**Selecting one of the crystals of space group P4/mmm by its density**

The density of 10 crystals of space group P4/mmm is not yet known. One with 4.643 g/cm³, within 0.100 g/cm³, is wanted. They are calculated one at a time with optB88-vdW+U in VASP.

Known beforehand is the mean atomic mass of every candidate:

| candidate | mean atomic mass (u) |
|---|---|
| Ba2SnPbO6 | 69.7 |
| KSrZr2O6 | 40.5 |
| Sr2TiSnO6 | 43.8 |
| Ba2HfPbO6 | 75.6 |
| KSrHf2O6 | 58.0 |
| Sr2ZrSnO6 | 48.1 |
| KSrTi2O6 | 31.8 |
| Sr2NbSnO6 | 48.3 |
| KSrNb2O6 | 40.9 |
| CeSnO4 | 53.8 |

The candidates are crystals of space group P4/mmm. In earlier results for such crystals, a higher mean atomic mass mostly went with a higher density. This rule guides the search. The first calculation, for KSrTi2O6, gives 4.271 g/cm³. Since this falls short of the target, the search moves to a higher mean atomic mass. KSrNb2O6 has 40.9 u and gives 5.178 g/cm³. A straight line through the last two results puts the target at a mean atomic mass of about 35.5 u. Of the candidates left, KSrZr2O6 is closest, at 40.5 u. It gives 4.612 g/cm³. This is the crystal that was sought. The search ends.